## Transverse speed of sound of Si3Sn (Fmm2) as a function of share of Sn replaced by Ge

This search varies the share of Sn replaced by Ge for Si3Sn (Fmm2). The target is a transverse speed of sound of 3.465 km/s, give or take 0.030 km/s. The calculations use r2SCAN in the unnamed plane-wave code. Calculations can be done for 0, 33.3, 66.7 and 100 % and for no other setting.

The first run, at 33.3 %, gives 3.626 km/s.
This is too high. One run does not show which way to go. A second run at 100 % gives 4.083 km/s.
Drawing a straight line through the last two results gives about 10 %. The nearest setting we can use is 0 %. There the value is 3.446 km/s.
This is close enough to the target of 3.465 km/s. The search is complete.